### The longitudinal speed of sound across crystals of three elements: finding a match to a target

The task is to find, among 10 crystals of three elements, a crystal whose longitudinal speed of sound is 5.390 km/s to within 0.090 km/s. Candidates are computed one by one with LDA in ABINIT. From earlier calculations, the candidates have these values of volume per atom:

```
candidate     structure  volume per atom (Å³)
LiAgS      half-Heusler                 16.44
LiBeSb           P4/nmm                 16.89
Al3SbAs2          I-4m2                 24.19
In4SbP3           P-43m                 26.73
ZrCoP      half-Heusler                 14.62
Al2SbAs           P-4m2                 25.21
NbFeAs     half-Heusler                 14.58
Ba4S3O            Pm-3m                 28.86
Ta2PbO6           P-31m                 13.84
ScAlN2             R-3m                  9.47
```

The choice is guided by what earlier results show for crystals of three elements, namely that a larger volume per atom mostly comes with a lower longitudinal speed of sound.

The search begins with In4SbP3, which gives 4.409 km/s. Since this falls short, we choose a candidate with a smaller volume per atom, namely Al3SbAs2 (24.19 Å³). Its result is 5.386 km/s. So this crystal is the answer, matching 5.390 km/s closely enough.